## Target minimum direct gap in crystals that contain sulfur

Among 13 crystals that contain sulfur, one with a minimum direct gap of 3.48 eV, within 0.10 eV, is sought. The minimum direct gap is obtained with HSE06@PBE in GPAW, one candidate per run. All structures had previously been relaxed with PBEsol. The following table gives the known mean atomic mass of each candidate.

```
candidate   structure  mean atomic mass (u)
Zn4Se3S            Cm                  66.3
CaSO4          P6_222                  22.7
ZnS          wurtzite                  48.7
LiGaS2         Pna2_1                  35.2
Cd6TeSe3S2       P31m                  91.9
Be2HgSeS2        Imm2                  60.3
Pb3SeS2        I4/mmm                 127.4
K2S              Pnma                  36.8
Ag6WGeS8           Pm                  72.5
ZnCd2HgS4        P3m1                  77.4
BeCdSeS          Pmm2                  58.1
BaMgSO            R3m                  52.4
CsAg2PS4        I-42m                  63.5
```

The candidates are crystals that contain sulfur. For such crystals that contain sulfur, earlier results link a higher mean atomic mass with a smaller minimum direct gap in most cases. The choice relies on this link.

Starting with ZnCd2HgS4, the result is 1.63 eV. Below target. Next is ZnS, chosen for its lower mean atomic mass (48.7 u), with the result 3.47 eV. This is within the tolerance. The search ends after two runs with this crystal.